We screened 11 crystals of space group P-4m2 for a band gap of 1.323 eV, within 0.090 eV, by calculating one candidate at a time with LDA in SIESTA 5.4.2. Prior to these calculations, the structures were relaxed with r2SCAN.

The mean atomic mass, already known for every candidate, is listed in the following table.

| candidate | mean atomic mass (u) |
|---|---|
| TiGeO4 | 30.75 |
| In2AsP | 83.88 |
| HfGeO4 | 52.52 |
| Cs3TlSn2Cl12 | 70.33 |
| Al3InP4 | 39.96 |
| ScGa5N6 | 39.80 |
| AlGa2InP4 | 50.64 |
| Ga3InP4 | 55.99 |
| HfTiO4 | 48.39 |
| In3AgAs2Te2 | 107.17 |
| Ti2Al2Cu2PdPt | 72.29 |

Earlier results for crystals of space group P-4m2 showed that those with a higher mean atomic mass mostly had a smaller band gap. This trend guided the choice of candidates.

1. First, 1.060 eV was obtained for HfGeO4.
2. As the result was too low, HfTiO4 followed, with a lower mean atomic mass of 48.39 u. It gave 2.326 eV.
3. As the result was too high, AlGa2InP4 followed, with a higher mean atomic mass of 50.64 u. It gave 1.274 eV.

This value fell within the tolerance, so the crystal was accepted and the search was concluded.